## The minimum optical phonon frequency of Se (P3_221) as a function of shear strain between [1-100] and [0001]

The aim was to find the shear strain between [1-100] and [0001] at which the minimum optical phonon frequency of Se (P3_221) came to 124.08 cm⁻¹, within 0.80 cm⁻¹. The runs used PBE+D3(BJ) in SIESTA 5.4.2. Only a fixed set of settings was available for the simulations: 0, +2.25, +4.5 and +6.75 %.

A first calculation at 0 % yielded 130.54 cm⁻¹. Since the first run, at one end of the settings, had landed too high, the remaining candidates all lay on one side of it. The calculation at +4.5 % followed and returned 123.85 cm⁻¹. With that, the target of 124.08 cm⁻¹ was met, and the search stopped.